Aim: find which of 12 crystals of space group R3 reaches a volume per atom of 24.620 Å³, give or take 0.800 Å³. Method optB88-vdW, program CP2K 2026.2, one crystal at a time. The mean atomic mass is already known for every candidate:

```
candidate  mean atomic mass (u)
Na2TaNbS6                 51.22
CuAgTcCl6                 53.46
AgAuTcCl6                 68.28
ScGaO3                    32.54
BiSbBr6                  101.27
GaInO3                    46.51
Al8AsP7                   31.72
Sc3GaO6                   30.06
ZnHgSn2O6                 59.94
LuGaO3                    58.54
Hf3Te5Se                 139.16
Hf3Se5S                  106.93
```

In earlier results for crystals of space group R3, mean atomic masses and volumes per atom mostly rise together, a higher mean atomic mass with a larger volume per atom. That guides which candidate I try.

I start with Hf3Te5Se: 30.931 Å³.

That is above the target. I move to a lower mean atomic mass and take Hf3Se5S (106.93 u), which gives 25.176 Å³.

That is the one. I stop here.